Finding the pressure that gives LiO (P6_3/mmc) the wanted volume per atom

Here the target is a volume per atom of 7.48 Å³ for LiO (P6_3/mmc), within 0.02 Å³, and the quantity we vary is the pressure. Calculations are done with r2SCAN+rVV10 in VASP. Keep in mind that calculations are available only at 0, 1.5, 3, 4.5 and 6 GPa, so the answer has to be one of these settings.

At 0 GPa, the first calculation yields 7.82 Å³. So far the result is too high. Recall that pressure lowers the volume per atom. Following that, we try 3 GPa next and obtain 7.59 Å³. A straight line through the last two runs reaches the target at about 4.4 GPa. The nearest available setting is 4.5 GPa, which gives 7.49 Å³. This meets the target of 7.48 Å³ within the tolerance, so no further runs are needed.